The question here is which of 11 crystals that contain manganese has a mean nearest-neighbour distance of 2.80 Å, within 0.02 Å, where the mean nearest-neighbour distance is calculated with PBE in VASP one candidate at a time. We already have the mean atomic mass for all candidates, and it is listed here.

| candidate | structure | mean atomic mass (u) |
|---|---|---|
| Mn2BeSeS2 | P3m1 | 44 |
| MnCoTeSe | P3m1 | 80 |
| Mn2HgO4 | Fddd | 53 |
| LuMn2 | cubic Laves | 95 |
| MnNiPdGe | F-43m | 73 |
| BaMn2P2 | I4/mmm | 62 |
| BaMgMnO3 | Imm2 | 44 |
| MnCuTe2 | R-3m | 93 |
| Mn6GaPbC2 | P4/mmm | 63 |
| YMn6Ge4Sn2 | P-6m2 | 73 |
| Mn2PI | P-6m2 | 67 |

Earlier results for crystals that contain manganese show that those with a higher mean atomic mass mostly have a larger mean nearest-neighbour distance, and this guides which candidate to try next. Starting with BaMgMnO3, the mean nearest-neighbour distance is 2.18 Å. Because the result is too low, we choose MnCoTeSe next, whose mean atomic mass of 80 u is higher. Its value is 2.60 Å. Below target. The next choice is MnCuTe2, with a higher mean atomic mass of 93 u. Its result is 2.80 Å. With this result the search is complete, as this crystal is the one we set out to find.